Let us find the biaxial strain in the (0001) plane at which LaYAl2O6 (R32) reaches a mean nearest-neighbour distance of 2.0300 Å, to within 0.0020 Å. We try settings one at a time, calculating each with MACE 0.3.16 at the MACE-MPA-0 level. Only the settings -2, -1, 0, +1 and +2 % are open to us, so we work with these.

At 0 %, the first calculation gives 2.0049 Å.

So far the result is too low. Here it helps that stretching a crystal usually moves its atoms apart. Following that, we move to +2 %, which gives 2.0292 Å.

We are within the tolerance now, and the search stops.